**Matching a set lattice parameter b for GeSnTe2 (Pmn2_1) by varying the pressure**

At which pressure does the lattice parameter b of GeSnTe2 (Pmn2_1) come to 11.731 Å, within 0.020 Å? Calculations with rev-vdW-DF2, run in CP2K, are used to find out. The settings open to calculation are limited to 0, 1, 2, 3 and 4 GPa.

The first run, at 0 GPa, gives 12.207 Å. At this stage the result is too high. It is known that pressure usually shortens the lattice parameters, so the search moved to 1 GPa, which gave 12.016 Å. Still short of the target, though in the right direction. Going further, to 3 GPa, gives 11.801 Å. A linear estimate from the last two runs puts the target at roughly 3.7 GPa. The closest setting available is 4 GPa, and it gives 11.720 Å. That is close enough to the target of 11.731 Å, and the search stops after four runs.

Below is the full set of runs, listed in the order performed.

| pressure (GPa) | b (Å) |
|---|---|
| 0 | 12.207 |
| 1 | 12.016 |
| 3 | 11.801 |
| 4 | 11.720 |